Target: a band gap of 0.799 eV for InAlSb2 (P-4m2), within 0.006 eV. Setting varied: biaxial strain in the (001) plane. Each run is calculated with G0W0@PBE in VASP. A prior relaxation with PBE provided the crystal structures for these calculations. The workflow accepts -2.25, -1.5, -0.75 and 0 % as settings and no others.

Starting at -2.25 %, the run returns 0.874 eV.

With the first run at an end of the range and its value too high, only one direction is left to explore. The workflow continues with -1.5 %: 0.847 eV.

Drawing a straight line through the last two results puts the target near -0.17 %. The next run uses 0 % and gives 0.784 eV.

The target lies between the results at -1.5 % and 0 %, so the next run is at -0.75 %, between them. It gives 0.816 eV.

Between -0.75 % and 0 % the result passes the target of 0.799 eV, but both values stay outside the tolerance and no further setting is available. The best result is 0.784 eV, at 0 %. A straight line through the two results reaches the target at about -0.35 %.